Using PBEsol in VASP 6.6.1, we search for the biaxial strain in the (110) plane at which the volume per atom of Ni2AgSn (Heusler) comes to 14.63 Å³, allowing a deviation of 0.03 Å³. We can run the calculation only at 0, +1.2, +2.4 and +3.6 %.

We begin at 0 % and obtain 14.10 Å³. So far the value is too low. Given that stretching a crystal usually gives it more volume, the search turns to +2.4 %, where the calculation yields 14.45 Å³. Drawing a straight line through the last two results, we expect the target at about +3.6 %. The nearest setting we can use is +3.6 %, which yields 14.63 Å³. The value falls within the tolerance, which concludes the search.